Finding the pressure that gives ScTa2GaO8 (Imm2) a set mean nearest-neighbour distance

At which pressure does ScTa2GaO8 (Imm2) reach a mean nearest-neighbour distance of 1.9749 Å, within 0.0010 Å? PBE calculations in VASP 6.6.1 answer this. Runs are possible only at 0, 2.5, 5, 7.5 and 10 GPa.

A first run at 0 GPa yields 1.9874 Å. So far the value is too high, and pressure usually brings the atoms closer together. This points to 5 GPa, giving 1.9752 Å. This is within the tolerance of the target, so the search ends.